Target formation energy across crystals of four elements

The aim is to find, among 12 crystals of four elements, one with a formation energy of -1.047 eV/atom, within 0.080 eV/atom. Candidates are calculated one by one with PBEsol in VASP. Earlier calculations give the mean nearest-neighbour distance of each candidate:

| candidate | structure | mean nearest-neighbour distance (Å) |
|---|---|---|
| TiCu2AgMo | I4mm | 2.6722 |
| La2HfCoO6 | P4/mmm | 2.0796 |
| LiPbBO4 | I-4 | 1.6325 |
| Ta2NbWC4 | R3m | 2.2004 |
| Nb4WCN4 | P3m1 | 2.1885 |
| BaCaMg4P4 | P2/m | 2.6763 |
| La2HgSi2Pb | Imm2 | 2.7926 |
| MnFe2Co3P3 | Amm2 | 2.1980 |
| AlGa3BiSb3 | Pmm2 | 2.6634 |
| ZnHgTeS | P4/mmm | 2.7319 |
| Ca2Y2P2C | P-6m2 | 2.6264 |
| HfZn4SiO8 | I-4 | 1.8334 |

Earlier results for crystals of four elements show that a larger mean nearest-neighbour distance mostly goes with a higher formation energy. This guides the choice. The first run, on LiPbBO4, yields -1.753 eV/atom. Since the result lies below the target, HfZn4SiO8 comes next, with a larger mean nearest-neighbour distance of 1.8334 Å. Its value is -2.136 eV/atom. Contrary to the rule, the result for HfZn4SiO8 is further from the target. Other factors besides the mean nearest-neighbour distance play a part, and the search proceeds. Since the result lies below the target, Ta2NbWC4 comes next, with a larger mean nearest-neighbour distance of 2.2004 Å. Its value is -0.453 eV/atom. The last two results, joined by a straight line, place the target at a mean nearest-neighbour distance of about 2.0709 Å. La2HfCoO6, at 2.0796 Å, is nearest and gives -2.944 eV/atom. A linear estimate gives a mean nearest-neighbour distance of about 2.1716 Å for the target. Among those left, Nb4WCN4 with 2.1885 Å is closest, and its value is -1.000 eV/atom. With this result, the crystal sought is found after five runs.